**Pressure as a control on the band gap of AlGaIn2S6 (P-6m2)**

Calculations with LAK in VASP serve to locate the pressure at which AlGaIn2S6 (P-6m2) reaches a band gap of 1.310 eV, within 0.007 eV. The crystal structures had been relaxed with r2SCAN before these calculations. Only the settings 0, 0.5, 1, 1.5 and 2 GPa were available for the runs.

A first run is made at 0.5 GPa and gives 1.205 eV. A second run at 1.5 GPa is needed, because the value is too low and one point alone does not show the direction. It gives 1.279 eV. Linear estimation from the last two runs gives about 1.92 GPa. At 2 GPa, the closest setting available, the result is 1.314 eV. That result lies close enough to 1.310 eV, so no further run is needed.

The table that follows gives every run in the sequence in which it was carried out.

| pressure (GPa) | band gap (eV) |
|---|---|
| 0.5 | 1.205 |
| 1.5 | 1.279 |
| 2 | 1.314 |